We search 10 crystals that contain yttrium for a band gap of 3.968 eV, within 0.080 eV. Each candidate needs its own calculation. These use PBEsol in the unnamed code.

Previous calculations provide the formation energy for all candidates. They are listed in the following table.

| candidate | formation energy (eV/atom) |
|---|---|
| YSc2In3N6 (Imm2) | -0.86 |
| YScIn2N4 (R-3m) | -0.86 |
| Th3YN4 (Pm-3m) | -1.71 |
| YFeSi (P4/nmm) | -0.72 |
| Y2ScInN4 (C2/m) | -1.36 |
| Ba2YSbO6 (Fm-3m) | -2.77 |
| YMnC (P4/nmm) | -0.32 |
| YSc2AlN4 (I4/mmm) | -1.66 |
| YTlO3 (R32) | -2.13 |
| LaYAl6 (P-6m2) | -0.44 |

Earlier data on crystals that contain yttrium help here. In these, the band gap is mostly smaller where the formation energy is higher. This tells us which candidate to try.

First comes Th3YN4. The calculated band gap is 0.000 eV. This is too low. So we pick a crystal with a lower formation energy: Ba2YSbO6, with -2.77 eV/atom. It gives 3.961 eV. The tolerance is met. We have found the crystal we were looking for.